For 16 crystals that contain cadmium, the band gap is computed candidate by candidate with r2SCAN+rVV10 in VASP until one reaches 3.697 eV within 0.200 eV. Structural relaxation was performed with PBEsol before the property calculations. For guidance, the already known mean atomic mass of the candidates is tabulated below.

| candidate | mean atomic mass (u) |
|---|---|
| MgZn2Cd3Te6 (P31m) | 104.82 |
| CdTe4S (Pmn2_1) | 109.14 |
| MgAlGa3CdO8 (R3m) | 35.78 |
| AlCd3Ir3As (Pmm2) | 126.97 |
| ZnCd2N2 (I4/mmm) | 63.64 |
| CdSe (wurtzite) | 95.69 |
| Ba2CdAs2 (Cmc2_1) | 107.38 |
| AlCd3Ni3As (Pmm2) | 76.90 |
| Cd2PbS3 (Cc) | 88.03 |
| Cd2TeS (P3m1) | 96.12 |
| CdF2 (fluorite) | 50.14 |
| Ba2Ca2CdPd3O8 (P4/mmm) | 57.15 |
| CdRuAs2 (R3m) | 90.83 |
| Mg5CdS6 (P31m) | 35.52 |
| HfCdB2O6 (R-3) | 40.85 |
| CdSO4 (Cmcm) | 34.74 |

Candidates are ordered using a trend found earlier for crystals that contain cadmium, in which a higher mean atomic mass mostly goes with a smaller band gap. The first candidate, AlCd3Ni3As, gives a band gap of 0.000 eV. The result is too low. Next is a crystal with a lower mean atomic mass: Mg5CdS6, with 35.52 u. It gives 3.587 eV. This crystal is therefore identified as the one sought, and no further candidates are examined.